Crystals that contain hafnium and their effective electron masses: finding a match

The question is which of 13 crystals that contain hafnium has an effective electron mass of 0.283 mₑ, within 0.050 mₑ. We calculate the effective electron mass with LDA in VASP 6.6.1, one candidate at a time. Before these calculations, the crystal structures had already been relaxed with PBE. So before starting, here is the band gap of each candidate, as found in earlier calculations.

| candidate | band gap (eV) |
|---|---|
| ZrHfTi2O8 (P2) | 2.67 |
| ZrHfSn2O8 (Cmm2) | 2.36 |
| MgHfO3 (Cmce) | 3.09 |
| ZrHfSi2O8 (Cmm2) | 2.73 |
| Hf3Ti3N8 (Imm2) | 0.77 |
| HfPbO3 (P4/mbm) | 2.12 |
| BaSrHf2O6 (Cmmm) | 3.42 |
| BaSr2Hf4PbO12 (I4/mmm) | 3.32 |
| ZrHfSi2O8 (P2) | 3.55 |
| ZrHfGe2O8 (Cmm2) | 2.18 |
| MgHfO3 (P4/mbm) | 1.93 |
| HfAl2PbO6 (R32) | 2.26 |
| HfS2O6 (Pa-3) | 3.86 |

Earlier results for crystals that contain hafnium show that those with a larger band gap mostly have a larger effective electron mass. That gives us a way to choose the next candidate. For the first run we take BaSrHf2O6 and get 0.483 mₑ. The value is above the target, so we move to MgHfO3 (Cmce), with its smaller band gap of 3.09 eV. It gives 0.543 mₑ. The rule of thumb doesn't hold for MgHfO3 (Cmce): the result got further from the target, so other things matter besides the band gap. We're over the target, so the next candidate should have a smaller band gap. ZrHfTi2O8 has 2.67 eV, and it comes out at 0.719 mₑ. Against what the rule of thumb suggests, ZrHfTi2O8 takes us further from the target, which shows the band gap isn't the whole story. We're over the target, so the next candidate should have a smaller band gap. MgHfO3 (P4/mbm) has 1.93 eV, and it comes out at 0.317 mₑ. So this crystal is the match, and the search ends after four runs.